Among 9 crystals that contain scandium, a crystal with a volume per atom of 16.89 Å³, within 0.60 Å³, was sought by calculating the volume per atom of one candidate after another with vdW-DF3-opt2 in Quantum ESPRESSO.

For all candidates, the mean atomic mass is known beforehand, as shown below.

```
candidate          mean atomic mass (u)
MgSc2Se4 (R-3m)                    61.4
ScAl2B3N6 (P31m)                   17.9
Sc2GeSe4 (R3m)                     68.3
ScAgO2 (P6_3/mmc)                  46.2
ScBN2 (P3m1)                       20.9
Sc3InO (Pm-3m)                     53.1
Sc3AlO (Pm-3m)                     35.6
ScAlO3 (R3c)                       24.0
Sc2AlB3N6 (P31m)                   19.4
```

Among crystals that contain scandium, a higher mean atomic mass has in earlier results mostly gone with a larger volume per atom, which served as a guide in choosing the next candidate.

The first candidate is ScBN2, whose volume per atom comes out as 10.14 Å³.

As the value is below the target, ScAgO2 is chosen next for its higher mean atomic mass of 46.2 u, and it gives 13.78 Å³.

A straight line through the last two results puts the target at a mean atomic mass of about 67.8 u. Of the remaining candidates, Sc2GeSe4 comes closest with 68.3 u, and it gives 24.01 Å³.

Drawing a straight line through the last two points suggests a mean atomic mass of roughly 52.9 u, and Sc3InO, at 53.1 u, is the closest candidate left. Its value is 17.12 Å³.

Its result meets the target of 16.89 Å³ within the tolerance, which identifies it as the crystal sought.